# Finding the biaxial strain in the (001) plane that gives TaW2 (Fmmm) a target volume per atom

We look for the biaxial strain in the (001) plane at which TaW2 (Fmmm) has a volume per atom of 16.86 Å³, within 0.02 Å³, using PBE calculations in VASP. Calculations are available only at the following settings: -0.75, 0, +0.75 and +1.5 %.

The first run, at 0 %, gives 16.73 Å³.

So far the result is too low. It is known that stretching a crystal usually gives it more volume. The search therefore continues with +1.5 % and obtains 16.99 Å³.

A straight line through the last two runs reaches the target at about +0.75 %. The nearest available setting is +0.75 %, which gives 16.86 Å³.

That falls within the tolerance, which ends the search. It took three runs in total.